Which of the boron-doped crystals that contain phosphorus has the wanted change in volume per atom?

The task is to find which of 8 boron-doped crystals that contain phosphorus has a change in volume per atom of -1.19 %, within 0.06 %. The change in volume per atom is calculated one candidate at a time with MACE-MPA-0 in MACE. The table below lists the distance to the site's neighbours for each candidate, as known from earlier calculations.

```
candidate  crystal structure                                                               defect  mean distance to neighbours (Å)
ZrNiP2                P4/nmm                                            B-doped, cell of 32 atoms                            2.541
Nb4PC2S                P-6m2  B-doped, +2.4% biaxial strain in the (0001) plane, cell of 32 atoms                            2.282
AlP              zinc blende                                            B-doped, cell of 54 atoms                            2.105
BeSnAsP                   Cc                                            B-doped, cell of 32 atoms                            2.114
BeGeP2                 I-42d                                            B-doped, cell of 32 atoms                            2.046
GaP                 wurtzite                                            B-doped, cell of 36 atoms                            2.096
InP              zinc blende                                            B-doped, cell of 32 atoms                            2.135
Zn2SiGeP4                I-4                                            B-doped, cell of 32 atoms                            2.049
```

Among boron-doped crystals that contain phosphorus, a larger distance to the site's neighbours has mostly gone with a larger change in volume per atom in earlier results. I used that to guide the choice.

The search begins with B-doped AlP. Its change in volume per atom is -1.63 %.

That is too low, so the next candidate should have a larger distance to the site's neighbours: B-doped InP, with a distance to the site's neighbours of 2.135 Å. It gives -4.06 %.

Against expectation, the result for B-doped InP is further from the target. The distance to the site's neighbours is evidently not the whole story, so the search continues. Since the value falls short, the next candidate is B-doped ZrNiP2, whose distance to the site's neighbours of 2.541 Å is larger. The result is -1.23 %.

B-doped ZrNiP2 meets the target with -1.23 %, after three runs.